At which biaxial strain in the (001) plane does the strain normal to the plane of ZrHf3O8 (P1) come to 0.824 %, within 0.100 %? We answer this with r2SCAN calculations in VASP 6.6.1. Runs are possible only at -1.5, -0.75, +0.75 and +1.5 %.

At +1.5 %, the first run gives -0.973 %. So far the result is too low, and a crystal that is stretched in a plane usually gets thinner across it. The search therefore moves to +0.75 %, giving -0.491 %. The last two runs, joined by a straight line, point to about -1.30 %. The nearest setting available is -1.5 %, which gives 1.012 %. The target is bracketed by -1.5 % and +0.75 %. At -0.75 %, between them, the result is 0.504 %. Neither -1.5 % nor -0.75 %, adjacent among the available settings, comes within tolerance of the target, although 0.824 % lies between their results. The nearer one is -1.5 % (1.012 %). Interpolating linearly, the target would be reached at about -1.22 %.